Finding the share of Ge replaced by As that gives Ge (Pm-3m) a chosen lattice parameter a

My aim was to find the share of Ge replaced by As for which the lattice parameter a of Ge (Pm-3m) comes to 2.6930 Å with an accuracy of 0.0008 Å. I did this with PBEsol in VASP 6.6.1. Only 0, 50, 75 and 100 % could be used as settings in my runs.

For a starting point I chose 50 %. This gave 2.6839 Å. With the value too low and only one point so far, I needed a second run to see the trend. At 100 % I got 2.6929 Å. Since this lies within the tolerance, I took it as the final result and stopped.